The goal is a crystal with a longitudinal speed of sound of 5.938 km/s, within 0.080 km/s, from among 10 crystals that contain nickel. Each candidate is computed separately using PET-OMat-S in UPET. Known values of mean atomic mass for the candidates are listed below.

| candidate | structure | mean atomic mass (u) |
|---|---|---|
| Al3CoNiIr | P3m1 | 65 |
| Ti2TaNiPd2Ge3 | Amm2 | 85 |
| Fe3NiB2 | Cmcm | 41 |
| CoNi2Sn6 | I4/mmm | 99 |
| TiNiSi | P-62m | 45 |
| CoNi2Cu2 | R-3m | 61 |
| Ni7PtSi3Ge | Pm | 64 |
| Fe7Ni | C2/m | 56 |
| NiPdIrSi6 | Imm2 | 58 |
| YAl3NiPd | P6_3/mmc | 56 |

For crystals that contain nickel, earlier results indicate that the longitudinal speed of sound is mostly lower where the mean atomic mass is higher. This serves as a guide.

1. For the first candidate, CoNi2Sn6, the calculated longitudinal speed of sound is 3.817 km/s.
2. Since the value is too low, the search moves to a lower mean atomic mass. CoNi2Cu2, with 61 u, gives 5.490 km/s.
3. A value below the target calls for a lower mean atomic mass. The choice is YAl3NiPd, whose mean atomic mass is 56 u, and its result is 5.955 km/s.

This crystal fulfils the condition. The search ends after three runs.